We look for the pressure that brings the lattice parameter a of CaCo2SnO6 (R32) to 5.213 Å, with a tolerance of 0.002 Å. Each run uses PBEsol in VASP 6.6.1. Only the settings 0, 3, 6 and 9 GPa are available for runs.

The search begins at 0 GPa, which gives 5.263 Å. So far the result is too high. We know that pressure usually shortens the lattice parameters. This tells us which side to search, and the next run uses 6 GPa, which gives 5.229 Å. Drawing a straight line through the last two results puts the target near 8.8 GPa. The run at 9 GPa, the nearest setting, gives 5.214 Å. The value is within the tolerance, and the search ends after three runs.